## Choosing a crystal with a set formation energy from a group of crystals that contain vanadium

I wanted to find out which of 11 crystals that contain vanadium had a formation energy of −0.45 eV/atom, within 0.05 eV/atom. The candidates were calculated one at a time with PBEsol in the unnamed code.

The mean atomic mass of each candidate was already known and is listed in the following table.

| candidate | structure | mean atomic mass (u) |
|---|---|---|
| V3W5 | Im-3m | 134 |
| V2AlC | P6_3/mmc | 35 |
| V2AlGaSe8 | C2 | 69 |
| HfNbV2N4 | P3m1 | 54 |
| Sr2VMnO6 | P4/mmm | 38 |
| VMoGe4 | Cmme | 73 |
| TiVCd | I4mm | 70 |
| VW3N4 | P3m1 | 82 |
| VPt | CsCl type | 123 |
| VPdSiGe | Pm | 65 |
| VAu4 | C2/m | 168 |

Since earlier results for crystals that contain vanadium mostly paired a higher mean atomic mass with a higher formation energy, this was used to decide which candidate to try.

The first calculation was for V3W5, and the result was −0.09 eV/atom. This was too high, so a crystal with a lower mean atomic mass was chosen next: VPt, whose mean atomic mass was 123 u. It gave −0.20 eV/atom. The value was too high. The next candidate therefore had a lower mean atomic mass: VW3N4, with 82 u, which gave −0.41 eV/atom. This crystal was therefore the one sought, found after three runs.